Which of 8 films with (110) faces that contain silicon has a net spin moment per atom of 1.211 μB, within 0.010 μB? The net spin moment per atom is calculated for one candidate at a time, with r2SCAN in the unnamed plane-wave code. Geometry relaxation was done separately, using PBEsol.

Table of densities of states near the Fermi level, one per candidate, from earlier calculations:

```
candidate           crystal structure                    film  DOS within 0.2 eV of the Fermi level (states/eV per atom)
MnCoNiSi(110)                       –  8 Å, Ni at the surface                                                        0.5
Mn2FeCuPd2Si2(110)                  –  8 Å, Cu at the surface                                                        0.4
MnFeCoSi(110)                       –  8 Å, Fe at the surface                                                        0.7
MnCoRhSi(110)                       –  8 Å, Rh at the surface                                                        0.4
Mn2FeCoPd2Si2(110)                  –  8 Å, Co at the surface                                                        0.4
MnFePdSi(110)                   F-43m                   4.1 Å                                                        0.6
Mn2CrFePd2Si2(110)                  –  8 Å, Cr at the surface                                                        0.5
MnCo2Si(110)                        –  8 Å, Co at the surface                                                        0.5
```

The search relies on earlier results for films with (110) faces that contain silicon. In these, the net spin moment per atom is mostly larger where the density of states near the Fermi level is higher. MnFeCoSi(110) is calculated first. It gives 1.560 μB. The result is above the target. MnCoNiSi(110) has a lower density of states near the Fermi level (0.5 states/eV per atom) and is tried next. It gives 1.244 μB. Too high. So the next pick has a lower density of states near the Fermi level. Mn2FeCuPd2Si2(110), with 0.4 states/eV per atom, gives 1.218 μB. The target was 1.211 μB. This crystal meets it. No further candidates are needed.